At which share of N replaced by As does the mean nearest-neighbour distance of AlN (rock salt) reach 2.510 Å, within 0.030 Å? I answer this question with r2SCAN calculations in GPAW. I can only run the calculation at the following settings: 0, 25, 50, 75 and 100 %.

The first run, at 0 %, gives 2.023 Å. At the extreme setting I started from, the result was too low. With just one direction left open, 50 % is next, and it gives 2.362 Å. A linear estimate based on the last two runs gives about 72 %. Since 75 % is the nearest setting available, I run it and find 2.521 Å. That is close enough to the target of 2.510 Å, and I stop after three runs.